Tuning the density of Ni4SiGe3 (Pm) by biaxial strain in the (100) plane

This section searches for the biaxial strain in the (100) plane that brings the density of Ni4SiGe3 (Pm) to 7.46 g/cm³, within 0.01 g/cm³. All runs use PET-OMat-S in UPET. For this question, the available settings are 0, +1, +2 and +3 %, and we cannot compute any values in between.

The search starts at 0 %, where the result is 7.52 g/cm³.

So far the result is too high. We know that stretching a crystal usually lowers its density. This points to +2 %, which yields 7.41 g/cm³.

A straight line through the last two runs reaches the target at about +1.1 %. The nearest available setting is +1 %, which gives 7.46 g/cm³.

Since the value is within the tolerance, the search ends.

The following table summarises each run of this search in the order it takes place.

| strain (%) | density (g/cm³) |
|---|---|
| 0 | 7.52 |
| 2 | 7.41 |
| 1 | 7.46 |